At which share of Al replaced by Ga does the mean nearest-neighbour distance of LiAlO2 (R3m) reach 1.7784 Å, within 0.0030 Å? Calculations with r2SCAN in the unnamed plane-wave code answer this. Settings other than 0, 33.3, 66.7 and 100 % are not available.

The first run, at 0 %, gives 1.7645 Å.

The first run sat at one end of the settings and fell short of the target. Only one side is left to search, so 33.3 % comes next, with 1.7772 Å. The result is within the tolerance, so the search stops here, after two runs.